For GaAuTe2 (R-3m), the pressure is varied until the lattice parameter a comes to 4.110 Å within 0.004 Å. Method: PBE, program: VASP. Runs are possible only at the following settings: 0, 1, 2 and 4 GPa.

The search begins at 1 GPa, which gives 4.129 Å. The value so far is too high. Since pressure usually shortens the lattice parameters, the next setting was taken on the side this indicates: 4 GPa, which gave 4.074 Å. The linear estimate is about 2.0 GPa. Nearest setting: 2 GPa. Result: 4.109 Å. The value is within the tolerance, and the search was stopped here, after three runs.